At which biaxial strain in the (001) plane does La4PbSb2 (I-42d) have a mean nearest-neighbour distance of 3.233 Å, to within 0.001 Å? Calculations with SevenNet-0 in SevenNet 0.13.0 are used to answer this. At present, the calculations can be carried out at 0, +0.8, +1.6 and +2.4 % only.

A first run at 0 % comes out at 3.253 Å. Starting from an end setting gave a result that is too high. The search therefore proceeds in the one direction left open, to +1.6 %, where the result is 3.241 Å.

Following a linear estimate from the last two results, the target lies near +2.67 %, so the next run is at +2.4 %. It gives 3.233 Å. Being within the tolerance, this result concludes the search.